Calculations with r2SCAN+rVV10 in VASP are used to find the biaxial strain in the (0001) plane at which the band gap of Al4Se3S (P3m1) matches 1.57 eV, with a tolerance of 0.01 eV. The calculations were performed on crystal structures that had first been relaxed with PBE+D3(BJ). Runs were possible at -1.5, -1, -0.5 and 0 % only, and the discussion below is confined to these settings.

As a starting point, the calculation at 0 % gives 1.50 eV. The value obtained at the extreme setting used first is too low. This leaves only the settings on one side to be examined, beginning with -1 %, for which the calculation gives 1.57 eV. With this result, the target of 1.57 eV is met within the tolerance, and the search concludes after two runs.